To identify a crystal with a maximum zone-centre phonon frequency without LO shift of 1392.85 cm⁻¹ (tolerance 40.00 cm⁻¹) among 9 crystals that contain hydrogen, candidates were calculated sequentially with LDA in CP2K. Values of mean nearest-neighbour distance for each candidate, from earlier calculations, are listed below.

```
candidate        mean nearest-neighbour distance (Å)
GaIn3H12 (R-3m)                               1.8286
SiH (P-3m1)                                   1.4935
Ni2HN (P-4m2)                                 1.7103
YHSe (P-6m2)                                  2.4080
ZrH (P4_2/mmc)                                2.0092
Si3H (P-3m1)                                  1.9124
Zn2PH (P-6m2)                                 2.2639
TiH2 (fluorite)                               1.8769
CaScSiH (P-6m2)                               2.3251
```

Earlier results for crystals that contain hydrogen show that those with a larger mean nearest-neighbour distance mostly have a lower maximum zone-centre phonon frequency without LO shift. This guides the choice of candidates.

1. The first candidate is Si3H. Its maximum zone-centre phonon frequency without LO shift comes out as 2164.82 cm⁻¹.
2. Since the value is above the target, YHSe is chosen next for its larger mean nearest-neighbour distance of 2.4080 Å. It yields 1136.96 cm⁻¹.
3. A linear estimate from the last two results gives a mean nearest-neighbour distance of roughly 2.2846 Å. The closest remaining candidate is Zn2PH (2.2639 Å), with a result of 644.78 cm⁻¹.
4. The result for Zn2PH moved away from the target, contrary to the rule of thumb, so the mean nearest-neighbour distance is not the only factor. The search continues. Since the value is below the target, ZrH is chosen next for its smaller mean nearest-neighbour distance of 2.0092 Å. It yields 1374.21 cm⁻¹.

ZrH meets the target with 1374.21 cm⁻¹, after four runs.